Calculations with PW91 in SIESTA are used to identify the pressure that brings the lattice parameter c of Hf4WSi5 (R-3m) to 45.846 Å, within 0.060 Å. Only the settings 0, 3, 6, 9 and 12 GPa are accessible to calculation.

An initial calculation at 6 GPa yields 45.208 Å.

It is known that pressure usually shortens the lattice parameters. As the value at this stage is too low, the search proceeds to 0 GPa, which gives 45.808 Å. The value falls within the accepted tolerance, which brings the search to an end after two runs.